### Selecting from crystals of two elements by maximum zone-centre phonon frequency without LO shift

Aim of this series: pick out, from 8 crystals of two elements, a crystal with a maximum zone-centre phonon frequency without LO shift of 92.4 cm⁻¹ within 5.0 cm⁻¹, calculating one candidate at a time with PET-OMat-S in UPET. Earlier calculations had given the mean nearest-neighbour distance for every candidate. These values are listed below.

```
candidate    structure  mean nearest-neighbour distance (Å)
NbMo2        CdI2 type                                 2.77
ScAl2      cubic Laves                                 2.84
VMn2         CdI2 type                                 2.43
Au2Pb      cubic Laves                                 3.03
Au3Sn            Fm-3m                                 2.95
Y3Pt4              R-3                                 2.86
HfIr3       Cu3Au type                                 2.80
RuSb2             Pnnm                                 2.65
```

Among crystals of two elements, a larger mean nearest-neighbour distance had mostly gone with a lower maximum zone-centre phonon frequency without LO shift in earlier results. The search was steered by this.

The search began with HfIr3. Result: 170.1 cm⁻¹. Too high, so a crystal with a larger mean nearest-neighbour distance was taken next: Au3Sn (mean nearest-neighbour distance 2.95 Å). It gave 95.8 cm⁻¹. Its result lay within the tolerance, so this was the crystal looked for. The search ended after two runs.